The problem is to find the pressure at which the lattice parameter c of Li2La2Ti3O10 (I4/mmm) reaches 24.234 Å, within 0.100 Å. Calculations with PBEsol in VASP are used to answer it. Calculations are available only at the following settings: 0, 4, 8, 12 and 16 GPa.

At 0 GPa, the initial run gives 26.248 Å. As the value found so far is too high and pressure usually shortens the lattice parameters, the search continues with 4 GPa. The result at this setting is 25.551 Å.

Drawing a straight line through the two most recent points, we expect the target at roughly 11.6 GPa. The closest setting we can use is 12 GPa. It gives 24.172 Å. The result is within the tolerance, so the target of 24.234 Å is met and no further runs are needed.